Search over biaxial strain in the (0001) plane for a chosen density of Al5Cu5Ru2 (R3)

The aim was to find the biaxial strain in the (0001) plane at which the density of Al5Cu5Ru2 (R3) reached 6.568 g/cm³, within 0.020 g/cm³. Calculations with PBE in VASP 6.6.1 were used. Runs were possible only at -2, -1, 0, +1 and +2 %.

The first run, at -2 %, gave 6.834 g/cm³. The value so far was too high. Since stretching a crystal usually lowers its density, the next run used 0 %, which gave 6.661 g/cm³. From a straight line through the last two points, the target lay at about +1.1 %. A run at the nearest available setting, +1 %, returned 6.578 g/cm³. The result fell inside the tolerance, so no further runs were made. The search took three runs.